The aim is to identify one of 16 crystals of space group Pm-3n with a density of 11.32 g/cm³, accurate to 0.40 g/cm³, and r2SCAN calculations in the unnamed plane-wave code are carried out candidate by candidate.

Each candidate's mean atomic mass, known from the outset, is collected in the table that follows.

```
candidate	mean atomic mass (u)
V3Cu	54.09
Ga3Pt	101.06
AgMo3	98.93
AlCu3	54.41
Ta3Rh	161.44
Ga3Au	101.53
Nb3Ir	117.73
NiMo3	86.64
IrMo3	120.02
Re3Sn	169.34
V3Pd	64.81
Fe3As	60.61
Cr3Ga	56.43
Ta	180.95
MgTa3	141.79
ZnPd3O4	56.08
```

The choice of candidates was guided by earlier results for crystals of space group Pm-3n, in which a higher mean atomic mass is mostly accompanied by a higher density. Calculated first, Ga3Pt has a density of 10.73 g/cm³. Since the target is undershot, the next candidate is Ga3Au, whose mean atomic mass is higher at 101.53 u, and it returns 9.41 g/cm³. Contrary to the guiding rule, the result for Ga3Au lies further from the target, so factors other than the mean atomic mass also play a part. As the result falls short of the target, the search turns to a crystal with a higher mean atomic mass, namely IrMo3 (120.02 u), and obtains 13.01 g/cm³. A straight line through the last two results puts the target at a mean atomic mass of about 111.34 u. Of the remaining candidates, Nb3Ir comes nearest with 117.73 u, and it gives 11.45 g/cm³. The crystal thus satisfies the requirement, and the search concluded after four runs.